Search among crystals of space group P2/m for a target density of states near the Fermi level

This search looked for a density of states near the Fermi level of 0.53 states/eV per atom, within 0.02 states/eV per atom, among 10 crystals of space group P2/m. The density of states near the Fermi level was computed candidate by candidate with LAK in VASP 6.6.1. The crystal structures had been relaxed with PBEsol before these calculations.

The mean atomic mass of each candidate was already known and is listed below.

```
candidate  mean atomic mass (u)
NiRu2Mo                   89.20
MnFe3Ni4                  57.16
Cu3AuSn4                 107.81
TaNbW2                   160.38
TiNb2MoN4                 48.21
ZrNb2MoN4                 53.63
CoNi2Pt                   92.85
CrFeB8                    19.43
FeNi2Pt                   92.08
CoNiRu2                   79.94
```

The search drew on earlier results for crystals of space group P2/m, in which a higher mean atomic mass mostly coincided with a higher density of states near the Fermi level.

1. The first candidate was TiNb2MoN4, with a calculated density of states near the Fermi level of 0.25 states/eV per atom.
2. Too low. A higher mean atomic mass was sought, and NiRu2Mo, at 89.20 u, gave 1.03 states/eV per atom.
3. A linear estimate from the last two results placed the target near a mean atomic mass of 62.92 u. The closest candidate left was MnFe3Ni4, at 57.16 u, which gave 0.52 states/eV per atom.

This crystal met the target, so the search stopped here.